# Matching a target Debye temperature within a set of crystals that contain oxygen

Which of 14 crystals that contain oxygen has a Debye temperature of 559.54 K, within 10.00 K? The Debye temperature is calculated with PBEsol in CP2K for one candidate at a time. For each candidate, the volume per atom is already available from earlier calculations. Values are listed below.

| candidate | volume per atom (Å³) |
|---|---|
| CaSnO3 (R-3) | 13.79 |
| MgAlInO4 (R3m) | 11.43 |
| RbClO3 (R3m) | 17.89 |
| Y2O3 (P-3m1) | 13.33 |
| RbIO3 (R3m) | 18.08 |
| SiGeSn2O8 (Immm) | 10.68 |
| Lu2O3 (P-3m1) | 12.51 |
| WSnO5 (Cc) | 12.18 |
| RbBrO3 (R3m) | 18.15 |
| SrPbO3 (cubic perovskite) | 15.90 |
| CaTaNO2 (P4/mmm) | 12.59 |
| BaTaNO2 (P4/mmm) | 13.68 |
| Sr4Sb2O (I4/mmm) | 30.48 |
| ZrPb2O6 (P-3m1) | 12.47 |

Guide for the choice: in earlier results on crystals that contain oxygen, those with a larger volume per atom mostly had a lower Debye temperature.

The search begins with RbBrO3, which gives 239.61 K. Below target. MgAlInO4, whose volume per atom is smaller at 11.43 Å³, gives 552.75 K. This crystal matches the target of 559.54 K. The search ends after two runs.